Matching a wanted c-axis lattice thermal conductivity at 300 K within crystals of space group I-4m2 that contain antimony

The task: find, among 10 crystals of space group I-4m2 that contain antimony, a crystal whose c-axis lattice thermal conductivity at 300 K is 6.6 W/(m K) within 0.5 W/(m K). We run PBEsol in VASP 6.6.1, one candidate at a time.

We already have the transverse speed of sound for all candidates from earlier calculations. Here they are.

```
candidate    transverse speed of sound (km/s)
AlB2Sb3                                 3.095
Ga3In2Sb5                               2.119
Ga2InSb2As                              2.208
Al3Sb2As                                2.772
Al2InSbP2                               2.974
AlGa2In2Sb5                             2.173
GaIn2Sb3                                1.998
Ga5In3Sb8                               2.071
AlIn2Sb3                                2.099
Al2InSbAs2                              2.609
```

The choice follows a trend seen for crystals of space group I-4m2 that contain antimony. Earlier results show that a higher transverse speed of sound mostly comes with a higher c-axis lattice thermal conductivity at 300 K. The first candidate is Al2InSbP2, and its c-axis lattice thermal conductivity at 300 K comes out as 16.0 W/(m K). Since that is too high, we choose Ga2InSb2As, with a lower transverse speed of sound of 2.208 km/s, and obtain 6.9 W/(m K). This is the crystal we were after, found after two runs.